Finding the biaxial strain in the (0001) plane at which the mean nearest-neighbour distance of ZrSnO3 (R3m) is 2.0636 Å, within 0.0007 Å, took several PBEsol calculations in the unnamed plane-wave code, which I describe below. The settings open to us are -1, -0.5, 0, +0.5 and +1 %, and no other values can be run.

The first setting was 0 %, with a result of 2.0606 Å. The value so far was too low, and since stretching a crystal usually moves its atoms apart, the next setting had to lie on the side that corrects this. I chose +0.5 %, which gave 2.0640 Å. Since this lies within the tolerance, the search was complete after two runs. An interpolation between the runs puts exactly 2.0636 Å at around +0.441 %.